For NaLaSn2O6 (Fm-3m), the minimum direct gap depends on the pressure. The aim is a minimum direct gap of 2.68 eV, within 0.04 eV. We calculate it with r2SCAN in VASP 6.6.1. Runs are possible at 0, 2.5, 5, 7.5 and 10 GPa, and at no other setting.

A first calculation at 0 GPa yields 2.50 eV. The value from the first run is too low. That run used the outermost setting, so nothing lies further in that direction. We therefore turn to 2.5 GPa, and obtain 2.69 eV. That value falls within the tolerance, and the search stops here. By interpolation, the setting for exactly 2.68 eV is about 2.37 GPa.